Finding the right ionisation energy among films with (11-20) faces

Here we search 11 films with (11-20) faces for an ionisation energy of 6.348 eV. The tolerance is 0.090 eV. We calculate one candidate after the other with LDA in Quantum ESPRESSO. The crystal structures were relaxed beforehand with a different method, r2SCAN.

First, the band gap of every candidate. Earlier calculations give these values:

```
candidate	crystal structure	film	band gap (eV)
ZnHgTeSe(11-20)	R3m	8.6 Å	0.85
AlInAsP(11-20)	P3m1	8.2 Å	1.59
MgScGaO4(11-20)	R3m	6.6 Å	3.20
ScAl2InN4(11-20)	P3m1	8.3 Å	1.44
Al2CO(11-20)	P-6m2	8.6 Å	2.27
CaCuP(11-20)	P6_3/mmc	8.0 Å	0.69
GeSnTeSe(11-20)	R3m	10.5 Å	0.54
Mg3Se2S(11-20)	P3m1	4.1 Å	2.70
SiGe(11-20)	wurtzite	11.9 Å, H-capped	1.09
Cs2O(11-20)	R-3m	12.4 Å	0.73
InAlN2(11-20)	R3m	9.9 Å	0.85
```

To choose, we use what earlier results show for films with (11-20) faces. Those with a larger band gap mostly have a higher ionisation energy as well.

1. The first candidate is GeSnTeSe(11-20). Its ionisation energy comes out as 4.939 eV.
2. That is too low. So next we pick a crystal with a larger band gap: AlInAsP(11-20), at 1.59 eV. It gives 5.644 eV.
3. A straight line through the last two results puts the target at a band gap of about 2.64 eV. Of the crystals left, Mg3Se2S(11-20) comes nearest, at 2.70 eV. It gives 6.292 eV.

This is the crystal we were looking for.